# Finding the biaxial strain in the plane normal to [001] that gives Bi2Se3 (tetradymite) a target pressure

At which biaxial strain in the plane normal to [001] does the pressure of Bi2Se3 (tetradymite) reach 1.96 GPa, within 0.02 GPa? Calculations with r2SCAN+rVV10 in the unnamed plane-wave code answer this. The available settings are -3.09, -3.02, -1.95, +2.03, +2.13 and +2.47 %, and no other values can be run.

We start at +2.47 %. The result is −1.36 GPa. The value so far is too low. Since stretching a crystal lowers the pressure in it, the next setting to try is +2.03 %, which gives −1.14 GPa. The linear estimate from the last two runs is about −4.170 %. The closest setting we can use is −3.09 %, and there the result is 2.01 GPa. A straight line through the last two runs reaches the target at about −3.009 %. The nearest available setting is −3.02 %, which gives 1.96 GPa. That result is close enough to 1.96 GPa, and the search stops after four runs.